### Pressure required for a target minimum optical phonon frequency in SnS2 (CdI2 type)

At which pressure does the minimum optical phonon frequency of SnS2 (CdI2 type) come to 221 cm⁻¹, within 1 cm⁻¹? Calculations with PBE+D3(BJ) in GPAW are used to answer this. No runs can be made at settings other than 0, 1.5, 3, 4.5 and 6 GPa.

At 0 GPa, the first calculation gives 203 cm⁻¹. Starting from an extreme setting gave a value that is too low. That leaves settings on one side only, and the next run, with 1.5 GPa, gives 208 cm⁻¹.

The linear estimate from the last two runs is about 5.4 GPa. The closest setting that can be run is 6 GPa, and it gives 221 cm⁻¹. This run is within the tolerance. No further settings are tried.

For reference, all runs are tabulated below in the order of execution.

| pressure (GPa) | min. optical phonon at Γ (cm⁻¹) |
|---|---|
| 0 | 203 |
| 1.5 | 208 |
| 6 | 221 |